The volume per atom of MgZn4SeS4 (R3m) is to be brought to 21.72 Å³, within 0.03 Å³, by choosing the strain along [0001] under uniaxial stress. Calculations use PBE in VASP. Only the settings 0, +1.5, +3 and +4.5 % are available for calculation.

Run 1 is at 0 % and gives 21.40 Å³.

The last result was too low. The relevant physical fact is that stretching a crystal usually gives it more volume. Accordingly, +1.5 % was chosen next. This run gave 21.57 Å³.

A linear estimate from the last two runs places the target near +2.8 %. The run at +3 %, the nearest available setting, gives 21.74 Å³.

This result matches the target of 21.72 Å³ within the tolerance. The search ends here, after three runs.